At which share of Zn replaced by Mg does the transverse speed of sound of Zn2SiGeN4 (P2_1) come to 5.07 km/s, within 0.03 km/s? We answer this with calculations using PET-OMat-S in UPET. The settings available for the runs were 25, 50, 75 and 100 %, and no others.

The search begins at 25 %, with a result of 4.54 km/s.

With the first run at an extreme setting and its value too low, every remaining setting lies on one side of it. Of these, we take 50 % next, and it gives 4.69 km/s.

That moved in the right direction, though not far enough. The next run is further on, at 75 %, with 4.87 km/s.

The last step went the right way but not far enough, so we go further, to 100 %. It gives 5.07 km/s.

The result is within the tolerance, so the search is complete after four runs in total.